Finding the biaxial strain in the (010) plane that gives Ga2AsP (Cm) a set mean nearest-neighbour distance

At which biaxial strain in the (010) plane does the mean nearest-neighbour distance of Ga2AsP (Cm) come to 2.391 Å, within 0.002 Å? We find out with PBEsol in VASP. The runs exist for 0, +1, +2 and +3 %, and for no other settings.

At 0 % the calculation gives 2.378 Å. Physics points the way here: stretching a crystal usually moves its atoms apart. With the value too low, we pick +2 %. The result is 2.402 Å. We draw a straight line through the last two results. It hits the target near +1.1 %. We run at +1 %, the closest setting, and get 2.391 Å. That is close enough to 2.391 Å, and we stop here after three runs.

For reference, the table collects all runs in order.

```
strain (%)	mean nearest-neighbour distance (Å)
0	2.378
2	2.402
1	2.391
```